The aim is to find the biaxial strain in the (0001) plane at which the density of Al2AsP (R3m) reaches 2.95 g/cm³, within 0.01 g/cm³. This is determined by calculations with PET-OMat-S in UPET. Calculations are available only at the following settings: -2.4, -1.2, 0, +1.2 and +2.4 %.

Run 1 is made at 0 % and gives 2.99 g/cm³. It is known that stretching a crystal usually lowers its density. As the value was too high, the search moved to +1.2 %, and the result was 2.94 g/cm³.

The result agrees with the target of 2.95 g/cm³ within the tolerance, so no further runs were made. Between the runs, the interpolated setting for exactly 2.95 g/cm³ is about +0.96 %.